Selection from crystals that contain gallium by band gap

Using VASP 6.6.1 with HSE06, the band gap was computed candidate by candidate to find which of 11 crystals that contain gallium comes to 1.127 eV within 0.050 eV. The volume per atom of each candidate, known from earlier calculations, is listed in the following table.

| candidate | structure | volume per atom (Å³) |
|---|---|---|
| Ga3CuAsPTe2 | I2_12_12_1 | 24.416 |
| Ga4BiAs3 | P-43m | 24.826 |
| Zn2GaAgS4 | Aem2 | 20.835 |
| Ga3In2As5 | Imm2 | 24.986 |
| Al7GaP4N4 | P1 | 14.770 |
| Sc3GaN4 | Cmmm | 10.921 |
| GaInAg2O4 | P2/c | 13.400 |
| GaCd2AgS4 | I-42m | 23.659 |
| TaNb3Ga4O16 | C2 | 10.582 |
| GaAuS2 | R-3m | 20.201 |
| Al5Ga3P4N4 | P1 | 15.003 |

Earlier results for crystals that contain gallium show that those with a larger volume per atom mostly have a smaller band gap. This trend guided the choice of candidates. The search opens with Ga3In2As5, whose band gap comes out at 0.750 eV. Below target. Next is GaCd2AgS4, chosen for its smaller volume per atom (23.659 Å³), with the result 2.117 eV. From a straight line through the two most recent results, the target corresponds to a volume per atom of roughly 24.620 Å³. The nearest remaining candidate, Ga3CuAsPTe2 (24.416 Å³), gives 1.085 eV. Hence this crystal is the one being looked for, and no further candidates need to be examined.